Which of the films that contain silicon has the wanted work function

Among 10 films that contain silicon, we looked for one with a work function of 4.603 eV, allowing 0.020 eV, and evaluated the candidates one by one with LDA in VASP 6.6.1. For each candidate the mean nearest-neighbour distance is already known from earlier calculations:

<table>
<tr><th>candidate</th><th>crystal structure</th><th>film</th><th>mean nearest-neighbour distance (Å)</th></tr>
<tr><td>TiVSi4(001)</td><td>–</td><td>8 Å, V at the surface</td><td>2.441</td></tr>
<tr><td>CoPt2IrSi4(100)</td><td>–</td><td>7 Å, Co at the surface</td><td>2.260</td></tr>
<tr><td>PdSi(001)</td><td>Pnma</td><td>9.1 Å</td><td>2.402</td></tr>
<tr><td>SrAg2Si2(100)</td><td>I4/mmm</td><td>6.5 Å</td><td>2.568</td></tr>
<tr><td>WMo2Si6(001)</td><td>C222</td><td>13.1 Å</td><td>2.496</td></tr>
<tr><td>NiSi2(111)</td><td>fluorite</td><td>15.5 Å</td><td>2.304</td></tr>
<tr><td>ZrTiSi4(010)</td><td>Pmmn</td><td>5.4 Å</td><td>2.486</td></tr>
<tr><td>TiTaSi4(010)</td><td>P2_1/m</td><td>3.6 Å</td><td>2.436</td></tr>
<tr><td>CoNiSi2(010)</td><td>Pmn2_1</td><td>15.4 Å</td><td>2.238</td></tr>
<tr><td>TiMoSi2(010)</td><td>P2_1/m</td><td>4.0 Å</td><td>2.503</td></tr>
</table>

For films that contain silicon, earlier results show a smaller work function mostly where the mean nearest-neighbour distance is larger, so this trend guides the search. The search began with CoNiSi2(010), with a result of 5.108 eV. Since the result is too high, we chose TiTaSi4(010), whose mean nearest-neighbour distance is larger at 2.436 Å, and obtained 4.596 eV. This is within the tolerance, so the crystal sought has been found after two runs.